The pressure at which Co2Ni2SiGe (P-6m2) reaches a target lattice parameter a

The aim here is to find the pressure that gives Co2Ni2SiGe (P-6m2) a lattice parameter a of 3.9386 Å within 0.0020 Å. All calculations were done with PBE in VASP 6.6.1. Only 0, 2, 4, 6 and 8 GPa can be used as settings.

The first run, at 0 GPa, gives 3.9618 Å. At this point the result was too high. It is known that pressure usually shortens the lattice parameters, so the next run used 2 GPa and gave 3.9506 Å. A linear estimate from the last two points gives about 4.1 GPa, so I chose the nearest available setting, 4 GPa. This yields 3.9398 Å. This falls within the tolerance, which ends the search after three runs.